Setting the strain along [0001] under uniaxial stress to get the target transverse strain for ZrTi2N3 (P-3m1)

I wanted to find the strain along [0001] under uniaxial stress at which ZrTi2N3 (P-3m1) has a transverse strain of -0.3 % (tolerance 0.1 %), so I ran UPET with PET-OMAD-S at several settings. The settings available to me are -1.5, -0.75, +0.75 and +1.5 %, and nothing in between.

I started at -1.5 % and got 0.5 %.

The last result was too high, and since a crystal that is stretched in one direction usually shrinks across it, +0.75 % was the sensible next setting. That run gave -0.2 %.

That falls within the tolerance, so I did not need further runs. It took two runs in all.